Determination of the pressure that sets the mean nearest-neighbour distance of La4S3O3 (P2/m)

Target: a mean nearest-neighbour distance of 2.5159 Å for La4S3O3 (P2/m), within 0.0030 Å. Variable: pressure. Method: PET-MAD-S 1.6 in UPET. For this search, runs are limited to 0, 1.5, 3, 4.5 and 6 GPa.

The first run, at 0 GPa, gives 2.5664 Å.

With the result too high, the search turns to the side indicated by physics: pressure usually brings the atoms closer together. Accordingly, 3 GPa is run next and returns 2.5319 Å.

The last two runs define a straight line that meets the target at about 4.4 GPa. At 4.5 GPa, the nearest setting available, the result is 2.5177 Å.

The result matches 2.5159 Å within the tolerance. The search ends here.